## Search over biaxial strain in the (100) plane for a target mean nearest-neighbour distance of SiGe2Sn (Pm)

The biaxial strain in the (100) plane is sought at which the mean nearest-neighbour distance of SiGe2Sn (Pm) comes to 2.4659 Å, to within 0.0010 Å. Runs use GFN1-xTB with tblite. The entries for this crystal cover -1.5, -0.75, 0, +0.75 and +1.5 % and no other settings.

The search begins at 0 % with a result of 2.4774 Å. So far the value is too high. It is known that stretching a crystal usually moves its atoms apart. Accordingly -1.5 % is tried next and yields 2.4652 Å. With this run the target of 2.4659 Å is reached within the tolerance, after two runs in all.